For Li7Pb2 (Cmmm), the strain along [100] under uniaxial stress that gives a volume per atom of 18.66 Å³, within 0.01 Å³, is sought here with PET-OMat-S in UPET. Calculations can be carried out only at the following settings: -0.75, 0, +0.75 and +1.5 %.

Starting at 0 %, the result is 18.61 Å³.

Physically, stretching a crystal usually gives it more volume. The value so far being too low, the next run uses +0.75 % and produces 18.66 Å³. That result lies within the tolerance, so the search stops here after two runs.